Sought is the crystal among 15 films that contain silicon with a surface energy of 1.5 J/m², within 0.1 J/m². The surface energy is calculated one candidate at a time with PBEsol in GPAW 26.7.0. The mean nearest-neighbour distance of each candidate is known from earlier calculations and is listed below.

```json
[
  {"candidate": "TiSiGe(001)", "crystal structure": "P2/c", "film": "8.6 Å", "mean nearest-neighbour distance (Å)": 2.526},
  {"candidate": "Mn2SiGe(100)", "crystal structure": "P2_1", "film": "4.6 Å", "mean nearest-neighbour distance (Å)": 2.381},
  {"candidate": "WMoSi4(001)", "crystal structure": "I4_1/amd", "film": "7.8 Å", "mean nearest-neighbour distance (Å)": 2.527},
  {"candidate": "ZrHfCo4Si4(010)", "crystal structure": "C2/m", "film": "7.4 Å", "mean nearest-neighbour distance (Å)": 2.322},
  {"candidate": "Si3GeC2(010)", "crystal structure": "Cc", "film": "15.2 Å", "mean nearest-neighbour distance (Å)": 1.962},
  {"candidate": "Hf2GaSi(100)", "crystal structure": "Pmn2_1", "film": "3.7 Å", "mean nearest-neighbour distance (Å)": 2.638},
  {"candidate": "HfSi2(100)", "crystal structure": "Fddd", "film": "6.3 Å", "mean nearest-neighbour distance (Å)": 2.556},
  {"candidate": "Si3C(100)", "crystal structure": "Pmn2_1", "film": "10.0 Å", "mean nearest-neighbour distance (Å)": 1.864},
  {"candidate": "Si2Ge2SnC(100)", "crystal structure": "I-4m2", "film": "7.3 Å", "mean nearest-neighbour distance (Å)": 2.239},
  {"candidate": "SiCO4(110)", "crystal structure": "C222_1", "film": "4.4 Å", "mean nearest-neighbour distance (Å)": 1.435},
  {"candidate": "VNiSi(110)", "crystal structure": "half-Heusler", "film": "9.6 Å", "mean nearest-neighbour distance (Å)": 2.304},
  {"candidate": "LaMn2Si2(101)", "crystal structure": "I4/mmm", "film": "7.4 Å", "mean nearest-neighbour distance (Å)": 2.442},
  {"candidate": "CoNiSi4(100)", "crystal structure": "C2/m", "film": "12.3 Å", "mean nearest-neighbour distance (Å)": 2.286},
  {"candidate": "Ta3Si2Ge4(001)", "crystal structure": "C2", "film": "20.0 Å", "mean nearest-neighbour distance (Å)": 2.599},
  {"candidate": "CoPtSiGe(010)", "crystal structure": "Pmc2_1", "film": "12.1 Å", "mean nearest-neighbour distance (Å)": 2.309}
]
```

The choice is guided by a trend seen in earlier results for films that contain silicon: the mean nearest-neighbour distance and the surface energy mostly rise together.

The search starts with SiCO4(110), for which 0.5 J/m² is obtained. The result is too low. Si3C(100), whose mean nearest-neighbour distance is larger at 1.864 Å, follows and gives 1.3 J/m². A straight line through the last two results puts the target at a mean nearest-neighbour distance of about 1.971 Å. Si3GeC2(010) comes nearest among those left (1.962 Å) and gives 1.5 J/m². This crystal is therefore the one that was sought, and the search ends.